# A search among films with (110) faces for a chosen ionisation energy

The task here is to find, among 13 films with (110) faces, a crystal whose ionisation energy is 5.0 eV within 0.1 eV. Each candidate is calculated in turn with PBEsol in VASP.

Earlier calculations provide the band gap of every candidate. These values are collected in the following table.

\begin{tabular}{lrrr}
\hline
candidate & crystal structure & film & band gap (eV) \\
\hline
PbSnS2(110) & P4/mmm & 8.7 Å & 0.20 \\
InAlN2(110) & I-42d & 6.6 Å & 0.99 \\
AgI(110) & rock salt & 10.6 Å & 0.44 \\
Ga3AsP2(110) & Cmc2\_1 & 3.8 Å & 2.03 \\
Sc2Si2O7(110) & C2/m & 10.2 Å & 4.20 \\
CdO(110) & zinc blende & 9.0 Å & 0.51 \\
HfSiO4(110) & I4\_1/amd & 9.3 Å & 4.47 \\
BAs(110) & zinc blende & 21.9 Å & 0.18 \\
ZrTiO4(110) & Pmc2\_1 & 3.6 Å & 3.75 \\
CaSO4(110) & F-43m & 9.0 Å & 4.21 \\
CuBr(110) & zinc blende & 11.9 Å & 1.24 \\
GaAlN2(110) & P4/mmm & 10.3 Å & 0.66 \\
VGaS4(110) & Cmcm & 16.9 Å & 0.62 \\
\hline
\end{tabular}

To guide the choice, we rely on earlier results for films with (110) faces: in these, a larger band gap is mostly found together with a higher ionisation energy.

For CaSO4(110), the first candidate, the calculation yields 6.6 eV. To bring the value down, the next candidate is Ga3AsP2(110), with a smaller band gap, namely 2.03 eV. Its result is 5.7 eV. The linear estimate from the last two results is a band gap of about 0.33 eV. Among the remaining crystals, AgI(110), with 0.44 eV, is nearest, and its value is 5.1 eV. This value lies within the tolerance of the target, so this crystal is the one we were looking for.